### Target ionisation energy of GaIn3Sb2As2 (Cm): search over the thickness of a film with (010) faces

We search for the thickness of a film with (010) faces that gives GaIn3Sb2As2 (Cm) an ionisation energy of 4.966 eV within 0.007 eV. The ionisation energy is calculated with r2SCAN in VASP. Only the settings 4.4, 6.6, 8.8 and 11 Å are available for calculation.

Starting at 8.8 Å, the result is 4.952 eV. The result is below the target. A second run at 4.4 Å is needed to find the direction. It gives 5.171 eV. The target lies between the results at 4.4 Å and 8.8 Å. The next run is at 6.6 Å, between the two, and gives 4.970 eV. The deviation from 4.966 eV is within the tolerance. In total, the search took three runs.